## The biaxial strain in the (001) plane at which Cd4Te2SeS (Pm) reaches the mean nearest-neighbour distance I was after

My question here is simple: what biaxial strain in the (001) plane brings the mean nearest-neighbour distance of Cd4Te2SeS (Pm) to 2.6111 Å, give or take 0.0020 Å? To find out, I ran PBEsol calculations in GPAW. I could only run the calculations at -2.4, -1.2, 0, +1.2 and +2.4 %, so the answer has to come from those settings.

I began with −2.4 %, which gives 2.6031 Å. So far the value was too low. It is well established that stretching a crystal usually moves its atoms apart, so the next setting to try was −1.2 %, and it gave 2.6109 Å. So −1.2 % does it, giving 2.6109 Å. The search needed two runs.